Among 13 crystals of space group Pnnm, we seek one whose density is 2.0 g/cm³ within 0.5 g/cm³, calculating candidates one by one with PBE in the unnamed code.

Known values of mean atomic mass for the candidates are as follows.

\begin{tabular}{lr}
\hline
candidate & mean atomic mass (u) \\
\hline
BeRe2 & 127.14 \\
PtSb2 & 146.20 \\
Mg2Cl & 28.02 \\
Al2O3 & 20.39 \\
CrN2 & 26.67 \\
InS & 73.44 \\
Mo2As & 88.94 \\
FeS2 & 39.99 \\
Re2Te & 166.67 \\
SnC2 & 47.58 \\
Mg2I & 58.50 \\
SbO4 & 37.15 \\
BBi2 & 142.92 \\
\hline
\end{tabular}

For crystals of space group Pnnm, earlier results link a higher mean atomic mass with a higher density in most cases, which indicates where to look next.

1. Calculation starts with BeRe2, whose density comes out at 16.3 g/cm³.
2. This is too high, so a crystal with a lower mean atomic mass is next: Al2O3, with 20.39 u. It gives 2.4 g/cm³.

This crystal is the one sought, which ends the search after two runs.